Calculations with PBE in the unnamed plane-wave code were made, one candidate at a time, to find which of 17 crystals that contain scandium had a longitudinal speed of sound of 9.737 km/s within 0.200 km/s.

Earlier calculations had already given the volume per atom of every candidate. These values are listed below.

```
candidate    structure  volume per atom (Å³)
ScNb2VB4          Amm2                11.207
LaScAlBiO6          R3                13.577
Sc3GaIn2N6          R3                14.466
ScNbO4            C2/c                11.263
ScPd3       Cu3Au type                16.091
Sc3Al2N5          Immm                10.329
Sc4AlN5           C2/m                10.927
ScAlIn4N6           Cm                14.777
NaSc2AgTe4      P4/mmm                26.855
ScInN2          P4/nmm                12.276
ScInO3             R3c                12.573
Sc2AlGaO6           R3                10.518
ScAl2In3N6        P31m                13.859
Sc3Ru2          P6_3/m                19.944
Sc4Se3O3           R32                17.424
ScGaCu2O4        P-3m1                12.224
YScSi2O7            C2                12.451
```

Among crystals that contain scandium, earlier results had shown that the longitudinal speed of sound was mostly lower where the volume per atom was larger. The candidates were picked with this in mind.

The search began with Sc3Ru2, which gave 5.069 km/s. Since the value fell short of the target, Sc3Al2N5, with its smaller volume per atom of 10.329 Å³, was taken next, giving 9.942 km/s. Drawing a straight line through the last two results gave a volume per atom of about 10.733 Å³. Sc4AlN5, at 10.927 Å³, was closest among those left and gave 9.755 km/s. This was the crystal that was sought, and the search stopped after three runs.